Question: at which pressure does the volume per atom of AlB5P6 (Amm2) reach 15.969 Å³, within 0.100 Å³? Answered by calculations with r2SCAN+rVV10 in VASP. Only the settings 0, 1.5, 3 and 6 GPa are available for calculation.

Starting at 0 GPa: 17.393 Å³.

Result so far: too high. Known relation: pressure lowers the volume per atom. Next setting accordingly: 1.5 GPa. Value: 16.531 Å³.

By a straight line through the last two points, the target lies at about 2.5 GPa. Next run at 3 GPa, the nearest possible setting, gives 15.920 Å³.

This is close enough to the target, and the search ends here after three runs.